Calculations with PBE in VASP are used to find the share of As replaced by Sb at which the lattice parameter a of AlAs (zinc blende) comes to 6.2354 Å, to within 0.0200 Å. Calculations are available only at 0, 25, 50, 75 and 100 %.

A first calculation at 25 % yields 5.8586 Å.

This is below the target. As a single run does not show which direction to take, a second run is made at 75 %. It gives 6.1071 Å.

Since the previous step went the right way but fell short, the next setting lies further on, at 100 %. It gives 6.2317 Å.

This lies within the tolerance, and no further runs are required.